Among 8 crystals that contain selenium, we look for one whose band gap comes to 0.49 eV within 0.07 eV, calculating the band gap with PBE in VASP for one candidate after another. The table below gives the formation energy of every candidate, taken from earlier calculations.

<table>
<tr><th>candidate</th><th>formation energy (eV/atom)</th></tr>
<tr><td>Zr3HfSe8 (P-4m2)</td><td>-1.068</td></tr>
<tr><td>Sr3Se2S (P-6m2)</td><td>-2.025</td></tr>
<tr><td>LiYSeO (P3m1)</td><td>-2.179</td></tr>
<tr><td>CdCuSeS (Pmm2)</td><td>-0.319</td></tr>
<tr><td>Mn3CdSe4 (P3m1)</td><td>-0.433</td></tr>
<tr><td>GdSeS (P4/nmm)</td><td>-1.686</td></tr>
<tr><td>Zn4SeS3 (P-43m)</td><td>-0.772</td></tr>
<tr><td>Zn4SnSe5 (R-3m)</td><td>-0.407</td></tr>
</table>

Earlier results for crystals that contain selenium show that those with a higher formation energy mostly have a smaller band gap. This guides the choice among the candidates. We begin with CdCuSeS, for which the calculation gives 0.00 eV. The value is below the target, and the next candidate is therefore Mn3CdSe4, whose formation energy of -0.433 eV/atom is lower. Its result is 0.26 eV. As the last result is too low, we move to Zn4SeS3, whose formation energy is lower at -0.772 eV/atom, and obtain 1.73 eV. The search ends after three runs without a crystal that meets the requirement. Both the values obtained and the guiding rule indicate that a formation energy between -0.772 eV/atom and -0.433 eV/atom would be needed, yet no untried candidate has a formation energy in that range. Of the crystals examined, Mn3CdSe4 came nearest, with 0.26 eV.